Using PBEsol in VASP, we calculate the electronic permittivity of one candidate at a time, looking among 11 crystals of space group Amm2 that contain oxygen for one that gives 4.11 within 0.10.

The table below lists the band gap of each candidate, taken from earlier calculations.

| candidate | band gap (eV) |
|---|---|
| NaNbO3 | 2.0 |
| RbNbO3 | 2.1 |
| Y3BiSe2O4 | 1.7 |
| KNbO3 | 1.9 |
| LiNbO3 | 2.4 |
| Ca2HfSnO6 | 3.2 |
| BaHf2PbO6 | 3.7 |
| Y3BiSeSO4 | 2.0 |
| CsNbO3 | 3.6 |
| Ba2BiSbCl2O4 | 3.0 |
| Al3InO4 | 2.1 |

Earlier results for crystals of space group Amm2 that contain oxygen show that those with a larger band gap mostly have a lower electronic permittivity. We can use this to guide our choice.

Our first calculation is for NaNbO3, with a result of 5.35. Too high. The next candidate should have a larger band gap, so we take Ba2BiSbCl2O4, at 3.0 eV, and get 4.26. A linear estimate from the last two results suggests a band gap of about 3.1 eV. Among the crystals still left, Ca2HfSnO6 is nearest, at 3.2 eV. Its result is 4.14. This crystal matches the target closely enough, and the search is complete.